## Selection from crystals of space group P3_121 by band gap

Calculations with HSE06@PBE in GPAW were performed for one candidate at a time, to identify which of 9 crystals of space group P3_121 has a band gap of 4.4 eV within 0.1 eV. Structural relaxation was carried out beforehand with r2SCAN. The candidates and their known values of mean atomic mass are given in the table below.

| candidate | mean atomic mass (u) |
|---|---|
| InSbO4 | 50.10 |
| ZrO2 | 41.07 |
| InNO4 | 32.14 |
| AlSbO4 | 35.46 |
| InAsO4 | 42.29 |
| BSbO4 | 32.76 |
| Se | 78.97 |
| AlAsO4 | 27.65 |
| InPO4 | 34.96 |

Within crystals of space group P3_121, earlier results link a higher mean atomic mass to a smaller band gap in most cases. The candidates were chosen on this basis. The first candidate is Se, with a band gap of 1.7 eV. Since the value falls short of the target, InSbO4 was taken next because of its lower mean atomic mass of 50.10 u. The result is 3.4 eV. The linear estimate from the last two results is a mean atomic mass of about 33.12 u. The closest remaining candidate is BSbO4, with 32.76 u, and it yields 4.3 eV. With this result within the tolerance, the search is complete. It required three runs.